The biaxial strain in the (11-20) plane that gives La2SO2 (P-3m1) a chosen maximum zone-centre phonon frequency without LO shift

The target is a maximum zone-centre phonon frequency without LO shift of 404.2 cm⁻¹ for La2SO2 (P-3m1), with a tolerance of 1.0 cm⁻¹. The setting varied is the biaxial strain in the (11-20) plane. Each run uses PBEsol in VASP. The set of possible settings was limited to -1.2, 0, +1.2 and +2.4 %.

A first calculation at +2.4 % returns 388.6 cm⁻¹.
Since the first setting lies at one end of the range, a result that is too low leaves only one side open. The search moves to +1.2 %. This run gives 396.0 cm⁻¹.
A linear estimate from the last two points puts the target near −0.1 %. We run at 0 %, the closest setting available. The result is 403.6 cm⁻¹.
The tolerance is met, and the search stops after three runs.